Calculations with LDA in SIESTA determine at which biaxial strain in the (001) plane the density of Si (diamond) comes to 2.35 g/cm³ within 0.01 g/cm³. The available settings are limited to -3, -2, -1 and 0 %.

The search begins at -3 %, which gives 2.44 g/cm³. So far the result is too high. From physics, stretching a crystal usually lowers its density. This points to -1 %, and the run gives 2.37 g/cm³. From a straight line through the two most recent runs, the target lies at roughly -0.4 %. At 0 %, the closest available setting, we find 2.35 g/cm³. This lies within the tolerance of the target, and the search ends here.